## TiZn3 (Cu3Au type): determination of the thickness of a film with (111) faces required for a specified mean nearest-neighbour distance

The task is to find the thickness of a film with (111) faces at which the mean nearest-neighbour distance of TiZn3 (Cu3Au type) reaches 2.7222 Å, to within 0.0040 Å. Calculations with SevenNet-l3i5 in SevenNet 0.13.0 are used to answer it. For this study, calculations are possible at 4.5, 8.9, 13.4 and 17.8 Å and at no other setting.

The initial run was made at 8.9 Å and gave 2.7043 Å. The value is below the target. With only one point the direction is unknown, so we tried 4.5 Å, which gives 2.6562 Å.

That moved away from the target, so we went the other way, to 13.4 Å, which gives 2.7242 Å. The result is within tolerance of the target of 2.7222 Å, and the search closes here.